**Search over biaxial strain in the (0001) plane for a target static permittivity in LaAlO3 (R-3c)**

This search fixes the biaxial strain in the (0001) plane for which LaAlO3 (R-3c) reaches a static permittivity of 26.00, give or take 0.20. Calculations: r2SCAN, the unnamed code. We can run the calculations only at -4.5, -3, -1.5 and 0 %.

At 0 % the calculation returns 26.89. The value from the first run, at an end of the range, is too high. The search therefore continues on the remaining side with -3 %, and the result is 25.21.

The linear estimate from the last two runs points to -1.6 %. We run at -1.5 %, the closest setting we have, and get 25.89. That is within the tolerance. The search takes three runs in total.